Goal of this workflow: a volume per atom of 14.773 Å³ (within 0.020 Å³) for Si2GeO6 (C222), reached by adjusting the biaxial strain in the (010) plane. Each run is an r2SCAN calculation in GPAW. Calculations are possible at -2, -1, 0, +1 and +2 %, and at no other settings.

We start at 0 % and get 14.678 Å³. The current result is too low. It is known that stretching a crystal usually gives it more volume, so the search continues with +2 %. This gives 14.878 Å³. The last two results, joined by a straight line, point to about +0.9 %. Running at the nearest available setting, +1 %, gives 14.782 Å³. The result falls within the tolerance, which completes the search.